At what biaxial strain in the (0001) plane does the minimum direct gap of InSe (P-6m2) come to 0.419 eV, within 0.020 eV? Calculations with PBE+D3(BJ) in VASP answer this. Results are available solely for -2.4, -1.6, -0.8 and 0 %.

Run one, at 0 %, gives 0.278 eV. A value below the target at the outermost setting leaves settings on one side only. The next, -0.8 %, yields 0.425 eV. This is within the tolerance of the target, and the search ends.